Search for Na3BiSe3 (P2_13): at what pressure is the band gap equal to 1.758 eV, within 0.010 eV? Each run is a PBE calculation in GPAW. Runs are available only at 0, 0.5, 1 and 2 GPa.

First run: 0 GPa, giving 1.847 eV. First run: extreme setting, value too high. Remaining settings lie on one side. Run at 1 GPa gives 1.794 eV.

A linear estimate from the last two runs puts the target at about 1.68 GPa. The next run is at 2 GPa, the nearest setting. Result: 1.738 eV. Settings 1 GPa and 2 GPa bracket the target of 1.758 eV. Both miss the tolerance. 2 GPa comes closest, with 1.738 eV. The target would be reached at about 1.64 GPa on a straight line between them.